## Tuning the ionisation energy of BeSiAs2 (I-42d) by thickness of a film with (110) faces

This section reports on a search for the thickness of a film with (110) faces at which BeSiAs2 (I-42d) attains an ionisation energy of 5.854 eV, with a tolerance of 0.020 eV. All runs use r2SCAN in GPAW 26.7.0. The available settings are limited to 3.8, 7.5, 11.3 and 15.1 Å, and calculations at intermediate values are not possible.

The initial run was made at 11.3 Å and produced 5.439 eV. The value falls short of the target, but from one run it cannot be told which way to go. A second calculation at 3.8 Å was carried out for this reason and yielded 5.852 eV. The search is therefore complete, having required two runs in total.